### On the biaxial strain in the (0001) plane at which Si2Ge3 (R-3m) attains a set minimum direct gap

The biaxial strain in the (0001) plane is to be found at which Si2Ge3 (R-3m) has a minimum direct gap of 0.73 eV, within 0.04 eV. Calculations are done with r2SCAN in VASP. The available settings are limited to -2.4, -1.2, 0, +1.2 and +2.4 %.

A first run at +2.4 % gives 0.46 eV.

An extreme setting was used first and produced a result below the target. Only one side of the range is left to search. +1.2 % gave 0.75 eV.

With this, the target of 0.73 eV is matched within the tolerance. The search ends here.